For Ca3P2O8 (R-3m), runs with PBEsol in GPAW were used to locate the share of Ca replaced by Mg that gives a volume per atom of 10.4 Å³ ± 0.1 Å³. The search is restricted to the computed settings, namely 0, 33.3, 66.7 and 100 %.

A first calculation at 33.3 % gives 11.0 Å³. The value is higher than required. A second run, at 66.7 %, is needed to see which way it changes, and it gives 10.4 Å³. This is within the tolerance, and the search ends here.